We seek a crystal among 9 crystals of three elements with an elastic constant C44 of 133 GPa, within 5 GPa. The elastic constant C44 is computed for one candidate at a time. The calculations use PBEsol in VASP. Earlier calculations give the volume per atom of each candidate. The table lists these values.

```
candidate         structure  volume per atom (Å³)
KAsF6                  R-3m                  14.4
NbNiGe               P6_3mc                  14.1
YAlO3      cubic perovskite                   9.9
ScB2C2               P4/mbm                   8.9
Co2BrN                P-4m2                  13.6
Al5CoNi4             P4/mmm                  11.6
Sr6GeO8               Fm-3m                  16.6
PdSbS                 P2_13                  19.5
In2NiS4              spinel                  19.9
```

The choice rests on earlier results for crystals of three elements. There, a larger volume per atom mostly comes with a lower elastic constant C44.

KAsF6 is calculated first. Its elastic constant C44 is 7 GPa. The result lies below the target. So we move to a smaller volume per atom. YAlO3, with 9.9 Å³, gives 153 GPa. The last two results define a straight line. It reaches the target at a volume per atom of roughly 10.5 Å³. The nearest candidate left is Al5CoNi4, at 11.6 Å³, which gives 130 GPa. This crystal meets the target of 133 GPa. The search stops here.